## Crystals of space group P-43m screened for a prescribed Debye temperature

This section describes a search among 10 crystals of space group P-43m for a Debye temperature of 299.34 K, with a tolerance of 20.00 K. Calculations are performed with LDA in VASP, one candidate at a time.

The mean nearest-neighbour distance of each candidate, known from earlier calculations, is listed below.

| candidate | mean nearest-neighbour distance (Å) |
|---|---|
| Mg4Te3Se | 2.648 |
| ZnCd3Te4 | 2.679 |
| Cd3HgTe4 | 2.783 |
| Cd3HgSe4 | 2.612 |
| Na5Li3Te4 | 2.955 |
| In4PN3 | 2.214 |
| Ge3As4 | 2.458 |
| Ga4PN3 | 2.015 |
| Al4PN3 | 1.980 |
| B4AsN3 | 1.676 |

In earlier results for crystals of space group P-43m, the Debye temperature is mostly lower when the mean nearest-neighbour distance is larger. The selection of candidates is based on this.

The search starts with Na5Li3Te4, which gives 210.69 K. The last result falls short of the target. A candidate with a smaller mean nearest-neighbour distance is therefore calculated: Cd3HgTe4 (2.783 Å), which yields 157.52 K. The result for Cd3HgTe4 moved away from the target, contrary to the rule of thumb, which shows that the mean nearest-neighbour distance is not the only factor. The search is continued. A smaller mean nearest-neighbour distance is sought in the next candidate because the last result lies below the target. This leads to Cd3HgSe4, with 2.612 Å, which gives 173.41 K. A smaller mean nearest-neighbour distance is sought in the next candidate because the last result lies below the target. This leads to Ge3As4, with 2.458 Å, which gives 287.10 K. The search ends here, since this crystal reaches the target of 299.34 K within the tolerance after four runs.